### Searching among crystals of two elements for a given density

The problem is to find which of 10 crystals of two elements has a density of 10.012 g/cm³, within 0.200 g/cm³. The density is calculated with PBEsol in GPAW, for one candidate at a time. Each candidate's mean atomic mass is known already, and the table below lists it.

| candidate | structure | mean atomic mass (u) |
|---|---|---|
| WO3 | P4/nmm | 58.0 |
| TaGe | Cmmm | 126.8 |
| MgAu | R-3m | 110.6 |
| CoRu | P3m1 | 80.0 |
| ScPt | CsCl type | 120.0 |
| ZrMo2 | cubic Laves | 94.4 |
| Ni3Cu | Cu3Au type | 59.9 |
| SiGe3 | P6_3mc | 61.5 |
| MnTe | R-3m | 91.3 |
| TiNi | WC type | 53.3 |

Among crystals of two elements, a higher mean atomic mass has mostly gone together with a higher density in earlier results. We use this tendency to choose among the candidates.

We begin with MnTe, for which the calculation gives 6.705 g/cm³.

Since the value is too low, the next candidate should have a higher mean atomic mass. We choose TaGe (126.8 u), which gives 11.156 g/cm³.

From a linear estimate based on the last two results, the target should lie at a mean atomic mass of about 117.7 u. The nearest candidate left is ScPt (120.0 u), which gives 11.479 g/cm³.

For ScPt, the value moved away from the target rather than toward it. The mean atomic mass is therefore not the only factor, and the search goes on. Since the value is too high, the next candidate should have a lower mean atomic mass. We choose MgAu (110.6 u), which gives 9.934 g/cm³.

The value is within the tolerance of the target, and this crystal is the one sought.